At which biaxial strain in the (0001) plane does the volume per atom of Si (P6_3/mmc) come to 21.86 Å³, within 0.08 Å³? Runs with optB86b-vdW in VASP were made to find out. Runs were possible only at the following settings: 0, +1.5, +3 and +4.5 %.

The first run, at 0 %, gave 20.28 Å³. The next setting, +3 %, was chosen on the side indicated by the fact that stretching a crystal usually gives it more volume, as the value so far was too low. It gave 21.33 Å³. From the last two runs, a linear estimate pointed to about +4.5 %. At +4.5 %, the nearest setting available, the result was 21.88 Å³. This was within the tolerance, and the search ended after three runs.